The question is at which pressure the shortest interatomic distance of CrAs (NiAs type) reaches 2.420 Å, within 0.004 Å. I answer it with PBEsol calculations in the unnamed code. I can run the calculations only at the following settings: -2, -1, 0, 0.3, 0.7, 1.5, 3, 5, 7.5 and 10 GPa.

At -1 GPa, the first calculation yields 2.491 Å. The result so far is too high. Since pressure usually brings the atoms closer together, I move to 3 GPa, which gives 2.463 Å.

The linear estimate from the last two runs is about 9.14 GPa. The closest setting is 10 GPa. It gives 2.418 Å. That meets the target of 2.420 Å within the tolerance, and the search ends after three runs.

The following table records each of the runs above, in the order in which they were made.

\begin{tabular}{lr}
\hline
pressure (GPa) & shortest distance (Å) \\
\hline
-1 & 2.491 \\
3 & 2.463 \\
10 & 2.418 \\
\hline
\end{tabular}